## Finding the share of Zn replaced by Mg that gives Zn4SeS3 (Amm2) a chosen density

The aim is to find the share of Zn replaced by Mg that brings the density of Zn4SeS3 (Amm2) to 3.271 g/cm³, to within 0.080 g/cm³. Calculations use PBE in VASP 6.6.1. Only the settings 0, 25, 50 and 75 % are available for runs.

A first run at 75 % returns 2.802 g/cm³. Starting from an extreme setting left just one direction open once the first value proved too low. Next in line is 25 %, which yields 3.777 g/cm³.

Next, a linear estimate: about 51 %. The nearest available setting is 50 %, and it gives 3.275 g/cm³. The target of 3.271 g/cm³ is thus met within the tolerance after three runs.

All runs, in the sequence in which they were carried out, are collected here.

```
share replaced (%)  density (g/cm³)
75                            2.802
25                            3.777
50                            3.275
```